## Searching crystals of space group Cmmm for a wanted maximum atomic spin moment

I want to find which of 8 crystals of space group Cmmm has a maximum atomic spin moment of 1.00 μB, within 0.08 μB. I calculate the maximum atomic spin moment for one candidate at a time with revPBE in SIESTA. The structures are not relaxed at this level. I took them from a PBE relaxation done beforehand.

Earlier calculations give the following densities of states near the Fermi level for the candidates:

```
candidate,DOS within 0.2 eV of the Fermi level (states/eV per atom)
AlFe2B2,0.31
Fe3Co2Pd,0.92
MnFe3Co2,0.71
Fe3Co2Pt,0.92
Fe3Co2Ni,0.96
HfVO4,0.49
VGeO4,0.43
TiRuO4,0.57
```

From what I have seen before for crystals of space group Cmmm, the density of states near the Fermi level and the maximum atomic spin moment tend to rise together. I pick candidates on that basis.

1. For Fe3Co2Ni, the first candidate, the result is 2.83 μB.
2. The result is above the target, so I picked VGeO4, with a lower density of states near the Fermi level of 0.43 states/eV per atom. Result: 0.99 μB.

Close enough to 1.00 μB. This is the one.